The question here is at which biaxial strain in the (0001) plane the minimum direct gap of WSe2 (P6_3/mmc) reaches 1.654 eV, within 0.010 eV. We answer it with calculations using LDA in PySCF 2.15.1. The crystal structures were relaxed beforehand with a different method, rev-vdW-DF2. Results can be looked up for the settings -0.75, 0, +0.75 and +1.5 %, but not for any intermediate setting.

A first calculation at 0 % yields 1.552 eV. This value is too low. With only one run we cannot tell in which direction to move, so we try +1.5 % next and get 1.367 eV. The last two runs, joined by a straight line, point to about -0.83 %. The nearest available setting is -0.75 %. It gives 1.656 eV. Since this is within the tolerance, the search is complete.